# Locating a wanted effective electron mass among crystals of space group P3_121 that contain oxygen

The task is to find, among 10 crystals of space group P3_121 that contain oxygen, a crystal whose effective electron mass lies within 0.01 mₑ of 0.49 mₑ. Candidates are calculated one after the other with PBE in VASP.

Earlier calculations provide the band gap for every candidate, as listed in the table.

| candidate | band gap (eV) |
|---|---|
| BSbO4 | 2.246 |
| GaAsO4 | 3.056 |
| AlSbO4 | 2.639 |
| TiO2 | 3.328 |
| GaSbO4 | 2.154 |
| AlPO4 | 5.612 |
| AlAsO4 | 3.871 |
| GaPO4 | 4.406 |
| SnO2 | 1.845 |
| GaBiO4 | 0.980 |

For crystals of space group P3_121 that contain oxygen, earlier results indicate that the band gap and the effective electron mass tend to rise together: a larger band gap mostly means a larger effective electron mass. The choice of candidates follows this.

Starting with GaBiO4, the calculation gives 0.40 mₑ. The result is too low. Turning to a larger band gap, the next candidate is SnO2 (1.845 eV), which gives 0.37 mₑ. For SnO2, the value moved away from the target. The band gap is evidently not the only factor, and the search continues. With the value too low, a candidate with a larger band gap follows. AlSbO4, whose band gap is 2.639 eV, gives 0.51 mₑ. According to a straight line through the last two results, a band gap of about 2.526 eV should meet the target. The closest of the remaining crystals is BSbO4, with 2.246 eV, which gives 0.49 mₑ. The crystal therefore meets the condition, and no further candidates need to be checked.